Which of these 9 crystals of space group R3m has an effective hole mass of 1.56 mₑ, within 0.09 mₑ? To find out, we calculate the effective hole mass candidate by candidate, with PBE in VASP 6.6.1.

From earlier calculations, the band gap of each candidate is already known. The values are listed below.

```
candidate	band gap (eV)
AlGa3InP5	1.1
ZnAlInO4	1.7
InGaZnO4	1.1
Li3Ag2BrCl4	1.9
NaCNO	4.4
Cd7SeS6	0.7
Si6Ge	0.5
Al5BiSb4	0.7
Ga4InN5	0.5
```

To choose among the candidates, we use a trend seen in earlier results for crystals of space group R3m: those with a larger band gap mostly show a larger effective hole mass.

1. The first candidate is AlGa3InP5, and its effective hole mass comes out as 0.27 mₑ.
2. The result is below the target. We therefore choose a candidate with a larger band gap, namely Li3Ag2BrCl4 at 1.9 eV, and obtain 1.59 mₑ.

That matches the target of 1.56 mₑ, so this is the crystal we wanted, and the search is complete after two runs.